The aim is to find the share of Hf replaced by Ti that brings the volume per atom of Hf4ZnAu (C2/m) to 17.7 Å³, to within 0.2 Å³. Calculations use PBEsol in VASP. Any run has to use one of 0, 25, 50, 75 and 100 %.

We start at 75 % and obtain 16.9 Å³.
The value is below the target. With only one point, the direction is unclear, so we try 100 % and get 16.1 Å³.
Next, a linear estimate: about 50 %. The nearest available setting is 50 %, and it gives 17.7 Å³.
Since this falls within the tolerance, no further run is needed.